# Finding the strain along [001] under uniaxial stress that gives LiF (rock salt) the maximum zone-centre phonon frequency without LO shift I want

Which strain along [001] under uniaxial stress brings the maximum zone-centre phonon frequency without LO shift of LiF (rock salt) to 311 cm⁻¹, within 1 cm⁻¹, can be answered with PBEsol calculations in Quantum ESPRESSO, and that is what was done here. The choice is restricted to 0, +0.5, +1 and +1.5 %, since those are the only settings at which runs can be made.

Starting at 0 %, the calculation yields 303 cm⁻¹. The first run used the setting at the very end of the range, and its result was too low, so the search continued with the settings on the only side left, beginning with +1 %. It gave 311 cm⁻¹. The result is within the tolerance, which ends the search after two runs.